### Finding the strain along [100] under uniaxial stress at which Zn2SiGeN4 (P2_1) reaches a target density

For Zn2SiGeN4 (P2_1), the strain along [100] under uniaxial stress is varied until the density comes to 5.441 g/cm³, within 0.004 g/cm³. The calculations use PBE in VASP. Only the settings -3, -2, -1 and 0 % are available for runs.

The search begins at 0 %, which gives 5.359 g/cm³. Stretching a crystal usually lowers its density. With the value too low, -2 % is the next setting, and it yields 5.415 g/cm³.

The last two results, joined by a straight line, reach the target at about -2.9 %. At -3 %, the nearest available setting, the result is 5.443 g/cm³. This matches the target within tolerance. Three runs in total.